Among 12 crystals that contain oxygen, which has a minimum direct gap of 1.970 eV, within 0.200 eV? We calculate the minimum direct gap for one candidate after another with GLLB-SC in GPAW. Structural relaxation was carried out separately, with PBEsol, prior to these calculations. Known values of the mean atomic mass for the candidates are as follows.

```
candidate  structure  mean atomic mass (u)
CoSbO4          Imma                 40.78
TaNO            C2/m                 70.32
Cu2O            R-3m                 47.70
Li6NbAsO8         P2                 21.09
GaInO3           R-3                 46.51
ScBiO3          P4mm                 60.39
Zr3GeO8        I-42m                 39.52
ZrHfSe2O2       Pmm2                 76.61
BaZnSO          Cmcm                 62.69
SnSiO4        P2_1/c                 35.13
Hf3SnO8         Cmmm                 65.18
Na2SiO3       Cmc2_1                 20.34
```

Among crystals that contain oxygen, a higher mean atomic mass mostly goes with a smaller minimum direct gap, according to earlier results. The search uses this rule.

A first calculation, for SnSiO4, yields a minimum direct gap of 4.386 eV. The result exceeds the target. We therefore choose ScBiO3, whose mean atomic mass is higher (60.39 u), and obtain 4.227 eV. This result is too high. A crystal with a higher mean atomic mass is tried next. That is ZrHfSe2O2, with a mean atomic mass of 76.61 u. It gives 2.031 eV. The search therefore ends with this crystal.